Goal of this workflow: a lattice parameter a of 4.1888 Å (within 0.0020 Å) for Ba2HfTaO6 (P4/mmm), reached by adjusting the share of O replaced by N. Each run is a PBE calculation in VASP. The set of settings that can be run is fixed to 0, 3.33, 8.33 and 16.67 %.

To begin, we calculate at 8.33 %. The result is 4.1643 Å. Since the result falls short and a single run shows no direction, we check 0 % as well. There the value is 4.1546 Å. Since the value moved away from the target, we switch direction and calculate at 16.67 %, which gives 4.1877 Å. This meets the target within the tolerance. The search took three runs in total.